I want to know at which biaxial strain in the (001) plane the density of ReMoO6 (P4/mmm) reaches 6.050 g/cm³, within 0.020 g/cm³. I answer this with PBEsol calculations in VASP. The available runs cover -2, -1, 0, +1 and +2 % and nothing in between.

I start at 0 % and get 5.825 g/cm³. At this point the value was too low, and it is known that stretching a crystal usually lowers its density. Following that, I tried -2 %, which gave 6.043 g/cm³. That is close enough, so no further runs were needed.